The aim is to find the biaxial strain in the (111) plane that brings the density of NaBr (rock salt) to 3.071 g/cm³, within 0.005 g/cm³. This is done by a sequence of calculations with PBE in Quantum ESPRESSO. The settings open to calculation are restricted to -1.5, -0.75, 0, +0.75 and +1.5 %.

A first calculation is made at 0 %, giving 3.099 g/cm³.

Because the current result is too high and stretching a crystal usually lowers its density, the search proceeds to +0.75 %. The value found there is 3.071 g/cm³.

With this result the target of 3.071 g/cm³ is reached within the tolerance, and the search is ended.